## A search over films with (11-20) faces that contain lanthanum for a given work function

Which of 12 films with (11-20) faces that contain lanthanum has a work function of 2.678 eV, within 0.090 eV? The work function is calculated for one candidate at a time, with PBEsol in the unnamed code. The table below lists the mean nearest-neighbour distance of every candidate, taken from earlier calculations.

```
candidate         crystal structure                     film  mean nearest-neighbour distance (Å)
La2CoCuO6(11-20)                R-3                    5.5 Å                                 1.93
LaAlSi2(11-20)                P-3m1                    4.2 Å                                 2.59
ThLa2Cd6(11-20)                   –   8 Å, La at the surface                                 3.03
SrLa(11-20)                 WC type                    3.9 Å                                 3.73
LaCoO3(11-20)                  R-3c                   10.8 Å                                 1.97
La2Lu3Sc(11-20)                   –  11 Å, Sc at the surface                                 3.34
La2Al2I(11-20)             P6_3/mmc                    4.4 Å                                 2.93
LaYAl6(11-20)                 P-6m2                   16.1 Å                                 2.83
LaLu(11-20)                 WC type                   10.6 Å                                 3.40
LaTiAl4(11-20)               P6/mmm                    6.7 Å                                 2.74
LaCeAsN(11-20)                    –   8 Å, La at the surface                                 2.46
CaLa2Lu3(11-20)                   –  11 Å, Ca at the surface                                 3.34
```

For films with (11-20) faces that contain lanthanum, earlier results indicate that a larger mean nearest-neighbour distance mostly goes with a smaller work function, and the choice of candidates is guided by this.

The first candidate is La2CoCuO6(11-20), and its work function comes out as 5.154 eV.

Since the value lies above the target, SrLa(11-20) follows, with its larger mean nearest-neighbour distance of 3.73 Å. It yields 2.649 eV.

Since this is within the tolerance, this crystal is the one that was looked for.